## Finding the share of Te replaced by Se that gives LiZnPTe4 (I-4) a target band gap

We ask at which share of Te replaced by Se the band gap of LiZnPTe4 (I-4) reaches 1.1 eV, within 0.1 eV. We answer this with PBEsol calculations in GPAW. Calculations are available only at 0, 50, 75 and 100 %.

At 100 %, the first calculation yields 1.6 eV. At the edge of the available range, the first setting gives a value above the target. The search is thus restricted to one side. Setting 75 % is tried next and yields 1.1 eV. This agrees with the target within the tolerance, and the search ends.